# Share of Ga replaced by In as a route to a target volume per atom in AlGa (Pm)

To find the share of Ga replaced by In that brings the volume per atom of AlGa (Pm) to 17.49 Å³ within 0.20 Å³, runs with PET-OMat-S in UPET 0.3.1 are made at several settings. Runs could be performed at 0, 25, 50 and 75 % and at no other settings.

Starting at 25 %, the value obtained is 18.97 Å³.

This is too high, and one run does not show which way to go, so a second run is made at 75 %. It gives 21.18 Å³.

Turning in the other direction, a run at 0 % gives 17.58 Å³.

Since this is within the tolerance of the target value, the search was complete after three runs.